The question is which share of Sb replaced by As brings the lattice parameter a of BiSbTe2Se (single layer) to 4.19 Å, within 0.01 Å. Calculations with r2SCAN in VASP 6.6.1 answer it. Runs are available only at 0, 33.3, 66.7 and 100 %.

Run 1 at 100 % yields 4.14 Å.

The first run used the setting at one end of the range, and its value came out too low. That leaves only the settings on one side, so 66.7 % is tried next. It gives 4.19 Å. The target is 4.19 Å, and this result is within tolerance. The search ends after two runs.